## Selecting one of the crystals that contain calcium by Young's modulus

The aim was to find, among 13 crystals that contain calcium, one whose Young's modulus is 135.9 GPa to within 8.0 GPa. I used MACE-MPA-0 in MACE and calculated one candidate at a time.

Values of the formation energy from earlier calculations are available for all candidates. They are listed here.

| candidate | structure | formation energy (eV/atom) |
|---|---|---|
| CaScSi | P4/nmm | −0.507 |
| Ca2TiSnO6 | P4/mmm | −2.722 |
| CaMgHfGe2 | Cmmm | −0.471 |
| CaZn2CdO4 | Amm2 | −1.774 |
| CaMg4Mn | P-6m2 | 0.196 |
| CaMg3Se4 | Cm | −1.375 |
| Ca2PbO4 | Pbam | −2.304 |
| CaS2 | Immm | −1.314 |
| SrCaO4 | I422 | −1.949 |
| SrCaMg2O8 | P-1 | −1.934 |
| SrCaTi2O6 | Fm-3m | −3.262 |
| BaCa2PbO | P4/mmm | −1.471 |
| CaZrSi2 | Amm2 | −0.570 |

I relied on a trend seen in earlier results for crystals that contain calcium: where the formation energy is higher, the Young's modulus mostly falls.

The first candidate is Ca2TiSnO6, and its Young's modulus comes out as 233.9 GPa. Since the result is too high, the next candidate has a higher formation energy. I chose BaCa2PbO (−1.471 eV/atom), which gives 68.3 GPa. The linear estimate from the last two results is a formation energy of about −1.982 eV/atom. Among the remaining crystals, SrCaO4 with −1.949 eV/atom is nearest, and its result is 85.2 GPa. Since the result is too low, the next candidate has a lower formation energy. I chose Ca2PbO4 (−2.304 eV/atom), which gives 133.3 GPa. This crystal is the one I was looking for.